Target: strain normal to the plane of YSc2In2N5 (Imm2) equal to −0.53 %, within 0.10 %. The biaxial strain in the (001) plane needed is found from MACE-MPA-0 calculations in MACE 0.3.16. Runs are possible only at the following settings: -2, -1, +1 and +2 %.

The first run is made at −2 %. Result: 1.14 %. The value so far is too high. Since a crystal that is stretched in a plane usually gets thinner across it, the next setting was taken on the side this indicates: +1 %, which gave −0.49 %. The result lies within the tolerance of the target, so the search was ended after two runs.